Target: work function = 3.953 eV ± 0.040 eV. Candidates: 11 films that contain niobium. Method: PBE in Quantum ESPRESSO 7.5, one candidate per run. Values of mean nearest-neighbour distance for the candidates, from earlier calculations:

| candidate | crystal structure | film | mean nearest-neighbour distance (Å) |
|---|---|---|---|
| Nb2AlC(11-20) | P6_3/mmc | 4.7 Å | 2.280 |
| HfNbO4(001) | P2_1/c | 8.0 Å | 1.972 |
| ZrTiNbN3(010) | Imm2 | 4.4 Å | 2.158 |
| NbMo(010) | Cmmm | 9.2 Å | 2.734 |
| Nb3CN2(11-20) | P-6m2 | 4.5 Å | 2.105 |
| NbW(010) | Cmmm | 13.7 Å | 2.757 |
| NbWSi4(010) | Cmmm | 4.0 Å | 2.505 |
| Ta2NbRu3(110) | P4/mmm | 4.3 Å | 2.593 |
| Hf2Nb3(010) | Fmmm | 9.8 Å | 2.810 |
| Zr2Ti2NbN5(100) | C2/m | 13.6 Å | 2.101 |
| TaNb(010) | Cmme | 9.4 Å | 2.777 |

In earlier results for films that contain niobium, the work function mostly rises with the mean nearest-neighbour distance: a larger mean nearest-neighbour distance goes with a larger work function. The candidates are chosen accordingly.

The first run, on NbMo(010), yields 4.458 eV. The value is above the target, which calls for a smaller mean nearest-neighbour distance. NbWSi4(010), at 2.505 Å, gives 4.423 eV. Since the value lies above the target, Nb2AlC(11-20) is chosen for its smaller mean nearest-neighbour distance of 2.280 Å. It yields 3.686 eV. For the target of 3.953 eV, the results so far and the search rule place the mean nearest-neighbour distance of the wanted crystal between 2.280 Å and 2.505 Å. None of the untried candidates falls within these bounds. The nearest value found was 3.686 eV, for Nb2AlC(11-20).